Here we search for one setting. What biaxial strain in the (11-20) plane brings the density of Co3Ni4Ge4 (P3m1) to 8.98 g/cm³? We accept any result within 0.01 g/cm³. The runs use the unnamed code with PBEsol. We can only run the calculation at a fixed set of settings. These are -1, -0.5, 0, +0.5 and +1 %.

We start at 0 %. The result is 8.93 g/cm³.
We are too low at the moment. Recall that stretching a crystal usually lowers its density. This points us to −0.5 %, which gives 8.97 g/cm³.
This is close enough to the target of 8.98 g/cm³. We stop here.